The aim is to find, among 13 crystals that contain nitrogen, a crystal with a density of 4.5 g/cm³, allowing 0.3 g/cm³. Calculations with SevenNet-0 in SevenNet 0.13.0 are done for one candidate after another.

The table below lists the mean atomic mass of each candidate, which is already known.

| candidate | structure | mean atomic mass (u) |
|---|---|---|
| Hf3Ti2N5 | R-3m | 70 |
| Si3Ge3N8 | C2 | 30 |
| VWN2 | P-6m2 | 66 |
| Ti4TaCN4 | Imm2 | 44 |
| ZnCd2WN4 | Pc | 66 |
| Hf2TiN3 | R32 | 74 |
| AlGa2PN2 | I-4m2 | 38 |
| Ca3PN | Pm-3m | 33 |
| In4N3F3 | C2 | 56 |
| Zr2TaNbN4 | Pmm2 | 64 |
| Ti2CrN3 | Immm | 32 |
| ZrHfTiN3 | Imm2 | 60 |
| VMo7N8 | P3m1 | 52 |

For crystals that contain nitrogen, earlier results indicate that the density is mostly higher where the mean atomic mass is higher. This relation helps in choosing which candidate to try. The search starts with In4N3F3, whose density is found to be 6.4 g/cm³. Since the value is too high, we move to a crystal with a lower mean atomic mass, namely Ti4TaCN4 at 44 u. Its result is 7.4 g/cm³. Against the guiding tendency, Ti4TaCN4 ends up further from the target, a reminder that the mean atomic mass is not all that counts. We carry on. Being above the target, this result leads us to Si3Ge3N8, which has a lower mean atomic mass of 30 u. The calculation returns 4.6 g/cm³. This crystal is therefore the one being looked for, and the search stops.